At which biaxial strain in the (100) plane does the band gap of Ga2O3 (C2/m) reach 3.77 eV, within 0.02 eV? Calculations with GLLB-SC in GPAW answer this. The structures used here were relaxed with PBE in advance. The settings open to calculation are 0, +1.5, +3 and +4.5 %, and no others.

Starting at 0 % gives 4.15 eV. Run one, at the limit of the range, gave too high a value, which leaves the settings on one side. Of these, +1.5 % is next and yields 4.03 eV.

Taking the last two runs as a straight line, the target falls at about +4.8 %. The closest setting available, +4.5 %, yields 3.78 eV. This meets the target within the tolerance. The search ends after three runs.